## Finding the pressure at which SiGe2SnO8 (Imm2) reaches a target band gap

We now ask at which pressure the band gap of SiGe2SnO8 (Imm2) reaches 3.84 eV, to within 0.03 eV, and we answer this with calculations using mBJ in VASP 6.6.1. The geometries entering these calculations come from a prior relaxation with r2SCAN. Here the choice is limited: a run can be performed at 0, 4, 8 and 12 GPa, and at no other setting.

The search opens with a run at 0 GPa, which gives 3.64 eV. The first run was made at one end of the range of settings, and its value came out too low. Only settings on one side of it are left to try, so we turn next to 4 GPa, which gives 3.84 eV. The result therefore lies close enough to the target of 3.84 eV, and we stop after two runs.